Among 10 crystals of space group P6/mmm, which reaches a volume per atom of 8.57 Å³ to within 0.40 Å³? VASP calculations with LAK, one candidate at a time, will tell. The mean atomic mass of each candidate, known beforehand, is listed below.

```
candidate  mean atomic mass (u)
TiB2                       23.2
Sc2O3                      27.6
Hf4Al3                    113.6
HfBe2                      65.5
CoGe                       65.8
Lu2O3                      79.6
NbB2                       38.2
WO3                        58.0
YB2                        36.8
LaPd5                     111.8
```

In earlier results for crystals of space group P6/mmm, mean atomic masses and volumes per atom mostly rise together: a higher mean atomic mass, a larger volume per atom. The selection follows this trend. Lu2O3 comes first and gives 17.13 Å³. Since that is too high, TiB2, with a lower mean atomic mass of 23.2 u, is next. Result: 8.66 Å³. This crystal matches the target value 8.57 Å³, so the search stops after two runs.